This section follows a search among 9 crystals of space group Fm-3m for a band gap of 1.228 eV, within 0.030 eV, in which the candidates are calculated one at a time with vdW-DF in SIESTA 5.4.2. Before these calculations were made, the structures had been relaxed with a different method, r2SCAN.

The mean atomic mass is already known for every candidate and is listed in the table below.

| candidate | mean atomic mass (u) |
|---|---|
| Na2NbVO6 | 28.6 |
| K2NbVO6 | 31.8 |
| SrCaSn2Se6 | 83.9 |
| K2TeI6 | 107.5 |
| NbVAg2O6 | 45.6 |
| Cs2TeI6 | 128.3 |
| Rb2TeI6 | 117.8 |
| Tl2TeI6 | 144.2 |
| Li2NbVO6 | 25.4 |

Earlier results for crystals of space group Fm-3m show that those with a higher mean atomic mass mostly have a larger band gap as well, and this guides the choice among the candidates.

1. We begin with Cs2TeI6, for which the calculation gives 1.299 eV.
2. Since the result exceeds the target, we turn to a lower mean atomic mass and take Rb2TeI6, with 117.8 u, which gives 1.222 eV.

This meets the target 1.228 eV within the tolerance, and the search among the crystals concludes after two runs.